## Search among crystals of space group R32 that contain oxygen for a specified value of the minimum direct gap

Among 9 crystals of space group R32 that contain oxygen, the one with a minimum direct gap of 3.092 eV, within 0.100 eV, is sought. The minimum direct gap is calculated for one candidate at a time with PBEsol in SIESTA.

The following table lists the mean nearest-neighbour distance of the candidates as determined in earlier calculations.

| candidate | mean nearest-neighbour distance (Å) |
|---|---|
| GeO2 | 1.769 |
| GaInO3 | 2.044 |
| YGa3B4O12 | 1.516 |
| CO2 | 1.394 |
| BaZrGa2O6 | 2.038 |
| ScInO3 | 2.102 |
| CaZrGa2O6 | 1.999 |
| ScAlO3 | 1.960 |
| ScGaO3 | 1.999 |

Candidates were chosen with reference to earlier results for crystals of space group R32 that contain oxygen, which show that a larger mean nearest-neighbour distance mostly goes with a smaller minimum direct gap.

For GaInO3, the first candidate, the minimum direct gap is calculated to be 1.592 eV.

Since the value is too low, the search moves to a smaller mean nearest-neighbour distance. For GeO2, with 1.769 Å, 3.036 eV is obtained.

This is within the tolerance of the target, 3.092 eV, and this crystal is therefore identified as the one sought. The search ended after two runs.